# Looking among crystals of space group I-4m2 for one with the wanted minimum direct gap

The question here is which of 10 crystals of space group I-4m2 has a minimum direct gap of 0.73 eV, within 0.10 eV. The minimum direct gap is calculated with PBE in SIESTA, one candidate at a time. Here is the volume per atom of each candidate, as known from earlier calculations:

```
candidate     volume per atom (Å³)
Si4SnC5                       11.7
Al6GaP7                       21.1
ZnCd2Te3                      34.4
Al6GaAs7                      23.8
Al3Ga2In2Sb7                  32.2
Al6GaSb7                      30.4
ZrHfSi2O8                     11.1
Hf2SiGeO8                     11.6
ZrTiO4                        13.2
Mg2HgTe2Se                    32.9
```

For crystals of space group I-4m2, earlier results suggest that the volume per atom and the minimum direct gap mostly move in opposite directions: a larger volume per atom tends to mean a smaller minimum direct gap. I chose the candidates with this in mind. Starting with Al6GaP7, the result was 1.62 eV. That is too high, so the next candidate has a larger volume per atom: Al6GaAs7, with 23.8 Å³. It gave 1.50 eV. Too high, so the search moved to a larger volume per atom. The next candidate, Al6GaSb7 with 30.4 Å³, gave 0.98 eV. A straight line through the last two results puts the target at a volume per atom of about 33.6 Å³. Of the candidates left, Mg2HgTe2Se comes nearest, at 32.9 Å³, and it gave 0.91 eV. The result lies above the target. The next candidate was ZnCd2Te3, with a larger volume per atom of 34.4 Å³, and it gave 0.71 eV. Since that is close enough to 0.73 eV, this crystal is the one the search was meant to find, and the search ends after five runs.